**Biaxial strain in the (001) plane required for a target mean nearest-neighbour distance of BaNi2As2 (I4/mmm)**

The biaxial strain in the (001) plane is sought at which BaNi2As2 (I4/mmm) has a mean nearest-neighbour distance of 2.566 Å within 0.001 Å. Each run is a PBEsol calculation in VASP. The choice of setting is restricted to 0, +0.75, +1.5 and +2.25 %.

The first run, at 0 %, gives 2.546 Å. With the value too low and given that stretching a crystal usually moves its atoms apart, the next run uses +0.75 %. It gives 2.552 Å.

By a straight line through the last two results, the target lies at about +2.50 %. Run at the nearest setting, +2.25 %: 2.566 Å. This meets the target within the tolerance, and no further runs are needed.